**Search for a given effective electron mass among crystals of four elements**

This entry seeks, among 8 crystals of four elements, one with an effective electron mass of 0.64 mₑ, within 0.01 mₑ. The effective electron mass is calculated for one candidate at a time with PBEsol in SIESTA. Structural relaxation preceded these calculations and was done with r2SCAN.

Earlier calculations give the minimum direct gap of each candidate, as listed below.

```
candidate     structure  minimum direct gap (eV)
Hf2SiGeO8          Cmm2                      2.6
NbIn2SbO8            Cm                      1.9
Si6Ge3Sn3N16         P1                      2.7
LaScAl2O6         I-42m                      3.0
LaYIn2O6           P3m1                      1.6
LaYAl2O6         P2_1/c                      3.2
ZrTiPb2O6        P4/mmm                      2.2
BaSrZr2O6        P4/mmm                      3.4
```

Among crystals of four elements, a larger minimum direct gap has mostly gone with a larger effective electron mass in earlier results, and the search uses this to choose. The first candidate is NbIn2SbO8, with an effective electron mass of 0.36 mₑ. The value is below the target. A candidate with a larger minimum direct gap, Hf2SiGeO8 at 2.6 eV, gives 0.64 mₑ. This is the crystal the search was looking for, found after two runs.